## Finding a crystal with a set effective hole mass among crystals that contain lead

This brief looks among 13 crystals that contain lead for one with an effective hole mass of 1.977 mₑ, with a tolerance of 0.070 mₑ. Runs use LAK in VASP, one candidate at a time. The crystal structures were relaxed beforehand with r2SCAN.

Known band gaps from earlier calculations, one per candidate:

```
candidate      structure  band gap (eV)
ZrSnPb2Se6            Cm            1.2
PbP2H5CI3           Amm2            1.3
HfPbO3              Amm2            3.3
SrHf2Si6PbO18       P312            4.6
Pb6SeS5            P-6m2            1.7
CaMg4PbS6O24         P-3            5.6
MoPb2O5             C2/m            3.1
HfSi3PbO9          P-6c2            4.1
Cd2PbTe2Se            Cm            1.6
HfSnPb2O6           C2/m            3.0
SnPb4Se2S3          I4mm            0.4
Zr2Pb3O7          I4/mmm            2.6
Pb6Te5Se           P-3m1            1.2
```

Guide for the choice: in earlier results for crystals that contain lead, crystals with a larger band gap have mostly had a larger effective hole mass.

The first candidate is HfPbO3, and its effective hole mass comes out as 0.612 mₑ. The result is below the target. Next is HfSi3PbO9, whose band gap is larger at 4.1 eV. It gives 1.172 mₑ. Fitting a straight line to the last two results gives a band gap of about 5.2 eV. The nearest candidate left is CaMg4PbS6O24, at 5.6 eV, which gives 5.293 mₑ. Drawing a straight line through the last two points, I expect the target at a band gap of roughly 4.4 eV. I pick SrHf2Si6PbO18 (4.6 eV) and get 1.982 mₑ. This crystal meets the target, which ends the search after four runs.